Selecting among crystals of three elements by density

This memo describes a search among 13 crystals of three elements for a crystal whose density is 1.93 g/cm³, within 0.20 g/cm³. Each candidate is calculated in turn with LDA in CP2K.

The known mean atomic mass of all candidates is listed below.

```
candidate  structure  mean atomic mass (u)
MgGeAs2        I-42d                    62
CaPbO3           R-3                    59
PbSnS2          Pmm2                    98
Cu2GeSe3        Imm2                    73
Sb2Te2Se        C2/m                   116
Ti3SiO8        P-4m2                    25
SbTeI           P3m1                   125
Al2TeSe       P6_3mc                    65
Pb2OF2          C2/m                    94
IN2O            R-3m                    43
MnHgTe2          R3m                   128
InBBi2           R3m                   136
Mg2SeS          P3m1                    40
```

The selection is guided by a trend seen in earlier results for crystals of three elements: a higher mean atomic mass mostly comes with a higher density. The first candidate is Mg2SeS, and its density comes out at 2.75 g/cm³. Since the value is too high, the next choice is Ti3SiO8, with a lower mean atomic mass of 25 u. The result is 1.91 g/cm³. The result lies within the tolerance, which makes this the crystal the search set out to find.